Target ionisation energy among films that contain gallium

The search covers 13 films that contain gallium. Ionisation energy is calculated successively with PBE in Quantum ESPRESSO until a value within 0.09 eV of 5.50 eV is found. For each candidate, the band gap from earlier calculations is listed below.

\begin{tabular}{lrrr}
\hline
candidate & crystal structure & film & band gap (eV) \\
\hline
Al2Ga2SiO8(001) & C2/m & 7.5 Å & 1.562 \\
Al2Ga3AsP4(11-20) & R3m & 3.9 Å & 1.979 \\
Al2Ga2PN3(11-20) & P3m1 & 5.0 Å & 1.184 \\
AlGa2N3(11-20) & P3m1 & 6.4 Å & 1.790 \\
GaSb(110) & – & 13 Å, Sb at the surface & 0.407 \\
AlGaO3(100) & C2/m & 11.8 Å & 3.007 \\
AlGaPN(11-20) & P3m1 & 5.3 Å & 1.010 \\
GaCuO2(11-20) & P6\_3/mmc & 7.6 Å & 0.580 \\
GaInBi2(11-20) & P3m1 & 9.4 Å & 0.435 \\
GaInP2(100) & Pmn2\_1 & 4.0 Å & 2.025 \\
GaCuSe2(110) & I-42d & 6.0 Å & 0.784 \\
Ga2In3AsP4(11-20) & R3m & 6.2 Å & 0.634 \\
GaIn2As2N(100) & Imm2 & 7.8 Å & 0.719 \\
\hline
\end{tabular}

Trend used for selection, valid for films that contain gallium: a larger band gap usually goes with a higher ionisation energy, according to earlier results. First calculated: Al2Ga3AsP4(11-20), with an ionisation energy of 5.70 eV. Too high. Next candidate with a smaller band gap: AlGa2N3(11-20) (1.790 eV), result 5.75 eV. For AlGa2N3(11-20), the deviation from the target increased despite the trend in band gap. The rule of thumb does not hold in every case. Since the value is above the target, Al2Ga2SiO8(001) is chosen for its smaller band gap (1.562 eV). Result: 6.64 eV. The result for Al2Ga2SiO8(001) moved away from the target, contrary to the rule of thumb. Band gap is therefore not the only factor. Since the value is above the target, GaSb(110) is chosen for its smaller band gap (0.407 eV). Result: 4.49 eV. A straight line through the last two results puts the target at a band gap of about 0.950 eV. Of the candidates left, AlGaPN(11-20) comes nearest, at 1.010 eV, and it gives 5.44 eV. This crystal is the one that was looked for.